At what strain along [11-20] under uniaxial stress is the volume per atom of NiO (R-3m) equal to 9.02 Å³, within 0.01 Å³? We answer with HSE06 runs in the unnamed code. The available settings are limited to -2.25, -1.5, -0.75 and 0 %.

Start at 0 %: the result is 9.10 Å³. So far the result is too high, and stretching a crystal usually gives it more volume. This points to −0.75 %, which gives 9.07 Å³.

A linear estimate gives about −2.00 %. The nearest setting that can be run is −2.25 %. It gives 9.01 Å³. This lies within the tolerance, so the search ends after three runs.